Among 11 crystals that contain cadmium, one with a minimum direct gap of 3.027 eV, within 0.090 eV, is sought. Candidates are calculated one at a time with HSE06+D3(BJ) in VASP. The crystal structures had been relaxed beforehand with PBE.

The table gives the known mean atomic mass of each candidate.

\begin{tabular}{lrr}
\hline
candidate & structure & mean atomic mass (u) \\
\hline
Cd4Hg2Se5S & P3m1 & 106.5 \\
CdCuF3 & P2/m & 46.6 \\
Zn2CdTe3 & P3m1 & 104.3 \\
Be2CdHgS4 & P3m1 & 57.4 \\
Zn2CdSe3 & P3m1 & 80.0 \\
Cd5Te2SeS2 & I-4m2 & 96.0 \\
ZnCdTe2 & R3m & 108.2 \\
CdHgTeSe & R3m & 129.9 \\
ZnCdTeSe & R3m & 96.1 \\
Zn2CdSe2S & Cm & 72.2 \\
ZnCdGe2O6 & R3 & 41.9 \\
\hline
\end{tabular}

Among crystals that contain cadmium, a higher mean atomic mass has mostly come with a smaller minimum direct gap in earlier results, which guides the selection.

1. The calculation for Cd5Te2SeS2, taken first, yields 1.226 eV.
2. This result is too low, so a crystal with a lower mean atomic mass is taken next: CdCuF3, with a mean atomic mass of 46.6 u. It gives 3.086 eV.

This crystal is therefore the one sought, found after two runs.